## Pressure and the lattice parameter a of Co2NiRuSi8 (P4/mmm)

The pressure is sought at which the lattice parameter a of Co2NiRuSi8 (P4/mmm) comes to 5.332 Å, within 0.002 Å. The lattice parameter a is calculated with PBEsol in VASP. The admissible settings are 0, 2, 4, 6 and 8 GPa, and no others.

First run, at 8 GPa: 5.297 Å. The value is too low. Given that pressure usually shortens the lattice parameters, the appropriate next setting is 6 GPa. The run with 6 GPa gives 5.310 Å.

The last two runs, joined by a straight line, put the target near 2.6 GPa. Run at 2 GPa, the closest available: 5.332 Å. This is within the tolerance, and the search ends.